A series of PET-OMat-S calculations with UPET was used to identify the biaxial strain in the (11-20) plane at which the volume per atom of Bi (R-3m) comes to 35.884 Å³, within 0.080 Å³. Calculations are available only at the following settings: -1.6, -0.8, 0, +0.8 and +1.6 %.

We began at +1.6 %, which yields 37.418 Å³. It is known that stretching a crystal usually gives it more volume. As the value so far was too high, the search moved to +0.8 %, where the result was 37.046 Å³.

A linear estimate from the last two results places the target near -1.70 %. At the closest available setting, -1.6 %, we obtain 35.891 Å³. This agrees with the target of 35.884 Å³ within the tolerance, and the search ends after three runs.